## The volume per atom of NbP (I4_1md) as a function of biaxial strain in the (100) plane

At what biaxial strain in the (100) plane is the volume per atom of NbP (I4_1md) equal to 15.349 Å³, within 0.030 Å³? We settle this with PBEsol calculations in Quantum ESPRESSO. Only the settings -2.4, -1.6, -0.8 and 0 % can actually be computed here.

A first run at -2.4 % comes out at 15.121 Å³. The current value is too low. From physics, stretching a crystal usually gives it more volume, so the search moves on to -0.8 %. The result is 15.401 Å³. The runs at -2.4 % and -0.8 % fall on either side of the target. A run at -1.6 %, in between, gives 15.266 Å³. Neither -1.6 % nor -0.8 % gives a result within the tolerance, although the target of 15.349 Å³ lies between them. Of the two, -0.8 % comes closest with 15.401 Å³. Drawing a straight line between the two results, we would reach the target at about -1.11 %.